**Adjustment of biaxial strain in the (001) plane to reach a specified density for GaSb (zinc blende)**

The biaxial strain in the (001) plane required for the density of GaSb (zinc blende) to reach 5.535 g/cm³, within a tolerance of 0.008 g/cm³, is located by a series of PET-MAD-S 1.6+D3(BJ) runs in UPET 0.3.1. Runs could be performed at -1, 0, +1 and +2 % only.

The search is started at 0 %, where 5.595 g/cm³ is obtained. +2 % was tried next, because the value so far was too high and stretching a crystal usually lowers its density. It gave 5.484 g/cm³.

From a straight line through the two most recent results, the target is expected at about +1.1 %. At +1 %, the nearest available setting, 5.539 g/cm³ is obtained. With this value, the target of 5.535 g/cm³ is reached within the tolerance after three runs, and the search was stopped.

A complete list of the runs, in order of execution, is provided in the following table.

| strain (%) | density (g/cm³) |
|---|---|
| 0 | 5.595 |
| 2 | 5.484 |
| 1 | 5.539 |